For CdTe (wurtzite), the thickness of a film with (10-10) faces was sought at which the band gap equalled 1.761 eV to within 0.030 eV. All runs used PW91 in VASP. Structural relaxation had been done separately, with r2SCAN. The calculations could be set up at 4, 7.9, 11.9 and 15.9 Å and at no other settings.

The search started at 11.9 Å, which gave 1.241 eV. The first value was below the target. A probe at 7.9 Å was made next and yielded 1.407 eV. The change was in the right direction but too small. A run further on, at 4 Å, gave 1.740 eV. This satisfied the target value, 1.761 eV, within the tolerance. The search was stopped after three runs.